### Selecting from point defects in crystals that contain selenium by change in volume per atom

Which of the 10 point defects in crystals that contain selenium reaches a change in volume per atom of 0.81 %, within 0.09 %, follows from calculations with rev-vdW-DF2 in VASP, run for one candidate at a time.

Each candidate already has a calculated distance to the site's neighbours from earlier work, listed here:

\begin{tabular}{lrrr}
\hline
candidate & crystal structure & defect & mean distance to neighbours (Å) \\
\hline
Pt3TeSe5 & P31m & Ag-doped, cell of 27 atoms & 2.70 \\
ZrWTe2Se2 & P3m1 & Ga-doped, cell of 24 atoms & 2.77 \\
GeSb2Se4 & R3m & 25\% Ti & 2.67 \\
TiPtSe2S2 & P-3m1 & P-doped, cell of 24 atoms & 2.48 \\
GeSe & Pnma & 6.25\% Al & 2.46 \\
Se5S & P1 & 10\% Sb & 2.71 \\
W2SeS3 & Cm & P-doped, cell of 36 atoms & 2.43 \\
TiSn2Se2S4 & P3m1 & 12.5\% Al & 2.52 \\
Ga3In5Se5S3 & Cm & 10\% Cd & 2.61 \\
Bi4Se3 & R-3m & 6.25\% Pb & 3.07 \\
\hline
\end{tabular}

In earlier results for point defects in crystals that contain selenium, the change in volume per atom is mostly larger when the distance to the site's neighbours is larger. The candidates are chosen with this in mind.

1. The search starts with TiSn2Se2S4 with 12.5% Al, whose change in volume per atom comes out at −1.33 %.
2. The value is too low, so Ga-doped ZrWTe2Se2, with a larger distance to the site's neighbours of 2.77 Å, comes next and gives 1.27 %.
3. The last two results, joined by a straight line, point to a distance to the site's neighbours of about 2.73 Å. Se5S with 10% Sb (2.71 Å) lies nearest and gives 0.87 %.

With this match, the search concludes after three runs.